Question: at which biaxial strain in the (001) plane does the in-plane stress of Mg5ZnO6 (C2/m) reach 3.2 GPa, within 0.8 GPa? I answer it with PET-OMAD-S calculations in UPET 0.3.1. Runs are possible at -2.4, -1.2, +1.2 and +2.4 % only, so I have to work with those points.

I start at -2.4 %, which gives -8.9 GPa. More stretching needs more tensile stress. With the current value too low, that points me to +1.2 %, and the run there gives 3.5 GPa. That is within the tolerance, so I stop here after two runs. Interpolating between runs places exactly 3.2 GPa near +1.11 %.